Al2Os (I4/mmm): adjusting the biaxial strain in the (001) plane to reach a set in-plane stress

For Al2Os (I4/mmm), we look for the biaxial strain in the (001) plane at which the in-plane stress comes to -7.2 GPa, allowing a deviation of 0.6 GPa. Each run uses r2SCAN in the unnamed plane-wave code. Calculations are available only at the following settings: -1.6, -0.8, +0.8 and +1.6 %.

We begin at +1.6 % and obtain 6.1 GPa. Recall that more stretching needs more tensile stress. The value so far being too high, the next run takes +0.8 %, and the result is 3.2 GPa.

From a linear estimate based on the last two results, the target lies near -2.07 %. At -1.6 %, the closest setting, the result is -6.8 GPa. Since this result is within the tolerance of the target, no further run is needed.